The mean nearest-neighbour distance of MgSiN2 (I-42d) depends on the pressure. Which pressure gives 1.8347 Å, within 0.0010 Å? PBEsol calculations in CP2K 2026.2 are used to find out. Runs are available only at 0, 2.5, 5 and 7.5 GPa.

Run 1 at 0 GPa gives 1.8492 Å.
The value is too high, and pressure usually brings the atoms closer together. So 2.5 GPa comes next. It gives 1.8416 Å.
By a straight line through the last two results, the target lies near 4.8 GPa. So the next run is at 5 GPa. It gives 1.8344 Å.
This is within the tolerance. The search ends.